Setting the pressure to match a wanted volume per atom for TiTaGe2O6 (Fm-3m)

The question here is at which pressure the volume per atom of TiTaGe2O6 (Fm-3m) reaches 12.0 Å³, within 0.1 Å³. We answer it with SevenNet-l3i5 calculations in SevenNet. Calculations are possible at 0, 4, 8 and 16 GPa, and at no other settings.

Running at 0 GPa first, we obtain 12.4 Å³. We know that pressure lowers the volume per atom. With the current value too high, the workflow steps to 4 GPa and obtains 12.2 Å³. A linear estimate from the last two runs suggests 8.0 GPa. The nearest setting on offer is 8 GPa, and it gives 11.9 Å³. The result falls within the tolerance, which completes the search.

Here is the full list of runs described above, from first to last.

```
pressure (GPa),volume per atom (Å³)
0,12.4
4,12.2
8,11.9
```